The question to be answered is at which strain along [001] under uniaxial stress the mean nearest-neighbour distance of LaPd2Ge2 (I4/mmm) reaches 2.699 Å, within 0.001 Å. It is answered by calculations with SevenNet-l3i5 in SevenNet 0.13.0. It is assumed that runs are possible at -4.5, -3, -1.5 and 0 % and at no other settings.

First, the calculation is carried out at 0 %. The result is 2.710 Å.
The next setting is fixed by the observation that stretching a crystal usually moves its atoms apart. As the present value is too high, the run is made at -1.5 %. It gives 2.700 Å.
The required value, 2.699 Å, is reproduced within the tolerance, and the search is concluded.